We look for the biaxial strain in the (001) plane that brings the density of LiSbO2 (Pmma) to 4.549 g/cm³, to within 0.008 g/cm³, with PBE calculations run in VASP. Calculations are limited to the settings 0, +1, +2 and +3 %.

We start at 0 % and obtain 4.700 g/cm³. So far the result is too high, and stretching a crystal usually lowers its density. The search therefore moves to +1 % and obtains 4.646 g/cm³. A linear estimate based on the last two runs gives about +2.8 %. The closest setting available is +3 %, with 4.546 g/cm³. That meets the target 4.549 g/cm³ within the tolerance. Search complete after three runs.